**Volume per atom of MgO (rock salt) as a function of pressure**

The aim is to find the pressure at which the volume per atom of MgO (rock salt) reaches 9.20 Å³, within 0.01 Å³. Calculations with LAK in VASP are used to answer this. Runs can be carried out at 0, 1.5, 3 and 4.5 GPa, and at no other settings.

A first calculation is made at 0 GPa and gives 9.28 Å³. As the result is too high and pressure lowers the volume per atom, the search moves to 3 GPa. That run gives 9.12 Å³. Drawing a straight line through the two most recent results puts the target near 1.5 GPa. The closest setting that can be used, 1.5 GPa, yields 9.20 Å³. With this value inside the tolerance, no further runs are needed.